**Minimum direct gap of SnO2 (rutile) as a function of biaxial strain in the (001) plane**

The biaxial strain in the (001) plane required for SnO2 (rutile) to have a minimum direct gap of 0.73 eV, within a tolerance of 0.01 eV, is found through a series of PBEsol calculations in FLEUR. Runs can be carried out at 0, +0.75, +1.5 and +2.25 %, and at no other setting.

At 0 %, the initial run gives 0.91 eV. The value from the first run, made at the end of the available range, is too high. The search accordingly moves to the settings that remain on one side, beginning with +1.5 %, which gives 0.78 eV. By a linear estimate through the last two points, the target lies at about +2.08 %. The next run therefore uses +2.25 % and gives 0.73 eV. The result therefore matches the target of 0.73 eV within the tolerance, and no further runs are needed.

The table below collects the runs described above in chronological order.

```
strain (%)  minimum direct gap (eV)
0                              0.91
1.5                            0.78
2.25                           0.73
```